The search described below seeks the biaxial strain in the (11-20) plane at which AlInO3 (R3m) has a density of 5.790 g/cm³, within 0.008 g/cm³, with every run done with AM05 in SIESTA 5.4.2. Runs are available at -3, -2, -1 and 0 % and at no other settings, which means the setting in question can only be one of these.

Starting at 0 %, the calculation gives 5.677 g/cm³. It is known that stretching a crystal usually lowers its density. With the current value too low, this pointed the search toward -2 %, and the run there gave 5.792 g/cm³. Since the value is within the tolerance, the search ends at this run, having used two runs in total. Interpolated between the runs, the setting for exactly 5.790 g/cm³ comes to about -1.97 %.